In this section I try to find which of 15 crystals that contain oxygen has a band gap of 2.7 eV to within 0.2 eV, calculating the band gap of one candidate after another with PBE in CP2K 2026.2.

The following table summarises the formation energy of each candidate as known from earlier calculations.

\begin{tabular}{lrr}
\hline
candidate & structure & formation energy (eV/atom) \\
\hline
Sr2TiIrO6 & P4/mbm & -2.399 \\
ZrS2O6 & Pa-3 & -1.770 \\
NaLiNb2O6 & R32 & -2.477 \\
NaNbSb2O6 & P4mm & -1.594 \\
ZrHf2Si4SnO16 & Immm & -2.607 \\
ZrHfGe2O8 & Cm & -2.446 \\
LuNbO4 & P2\_1 & -3.052 \\
Sr2ZrHfO6 & P4/mcc & -3.366 \\
YSc2Al3O9 & Cmmm & -2.955 \\
SnSiO4 & F222 & -1.975 \\
CsGaRu2O6 & P4/mmm & -1.050 \\
LuGa3O6 & Cm & -2.196 \\
ZnCdNi4O8 & I-4m2 & -0.928 \\
MgZrAl2O6 & R32 & -2.940 \\
Hf2TiSnPb4O12 & Imm2 & -2.161 \\
\hline
\end{tabular}

Previous results for crystals that contain oxygen reveal a tendency for a higher formation energy to accompany a smaller band gap, and the candidates were chosen with this in mind. The search begins with ZrHf2Si4SnO16, for which the calculation gives 2.0 eV. Since the result is too low, I chose a crystal with a lower formation energy next, namely YSc2Al3O9 (-2.955 eV/atom), and it gives 1.6 eV. Against the rule of thumb, YSc2Al3O9 moved the result further from the target, which shows that the formation energy alone does not decide the outcome, and the search goes on. Since the result is too low, I chose a crystal with a lower formation energy next, namely Sr2ZrHfO6 (-3.366 eV/atom), and it gives 3.8 eV. Drawing a straight line through the last two results, the target would be reached at a formation energy of about -3.161 eV/atom, so the nearest remaining candidate, LuNbO4 (-3.052 eV/atom), was calculated next and gives 2.7 eV. This meets the target of 2.7 eV within the tolerance, so the search ends with this crystal after four runs.